# Target maximum atomic spin moment among crystals of four elements

The aim is to find which of 13 crystals of four elements has a maximum atomic spin moment of 2.48 μB, within 0.20 μB. The maximum atomic spin moment is calculated with PBEsol in CP2K, one candidate at a time. The calculations use structures relaxed with PBE. The density of states near the Fermi level of each candidate is known from earlier calculations:

| candidate | DOS within 0.2 eV of the Fermi level (states/eV per atom) |
|---|---|
| Cs2MnTlF6 (Fm-3m) | 0.369 |
| MnCu2SnTe4 (I-42m) | 0.258 |
| MnCu2SnS4 (I-42m) | 0.107 |
| MnCu2SnSe4 (I-42m) | 0.178 |
| HfTiCrN3 (P3m1) | 0.398 |
| Sr2ZrRuO6 (I4/m) | 0.263 |
| La2MnAlO6 (R-3) | 0.299 |
| Cs2TlNiF6 (Fm-3m) | 0.305 |
| CaHfRu2O6 (R32) | 0.536 |
| Ba2MoPbO6 (P4/mmm) | 0.413 |
| Na5NiSO2 (P4/mmm) | 0.613 |
| La2AlFeSe6 (P4/mmm) | 0.995 |
| ScFe2CuS4 (P4/mmm) | 0.582 |

Among crystals of four elements, a higher density of states near the Fermi level has mostly gone with a smaller maximum atomic spin moment in earlier results. The search uses this as a guide.

First, Ba2MoPbO6 is calculated: 0.00 μB. Since the value falls short of the target, MnCu2SnS4 follows, with a lower density of states near the Fermi level (0.107 states/eV per atom) and a result of 4.63 μB. By a straight line through the two latest results, the target lies near a density of states near the Fermi level of 0.249 states/eV per atom. MnCu2SnTe4, at 0.258 states/eV per atom, is nearest and gives 4.66 μB. Against the rule of thumb, MnCu2SnTe4 moved the result away from the target. The density of states near the Fermi level is not all that counts, and the search goes on. To lower the result, HfTiCrN3 is chosen for its higher density of states near the Fermi level of 0.398 states/eV per atom. It gives 2.46 μB. This lies within tolerance, so this crystal is the one sought.